This entry searches for the share of S replaced by Te at which the density of PbS (rock salt) is 7.812 g/cm³, allowing 0.030 g/cm³. PET-OMAD-S calculations in UPET 0.3.1 supply the values. The setup allows runs at 0, 25, 50, 75 and 100 %, with no settings in between or beyond these.

Starting at 75 %, the calculation gives 8.129 g/cm³. The value is too high, but one point does not show the direction. I try 100 % next, which gives 8.325 g/cm³.

A linear estimate from the last two points puts the target near 35 %. I run at 25 %, the closest setting, and get 7.792 g/cm³. This meets the target of 7.812 g/cm³ within the tolerance, which ends the search.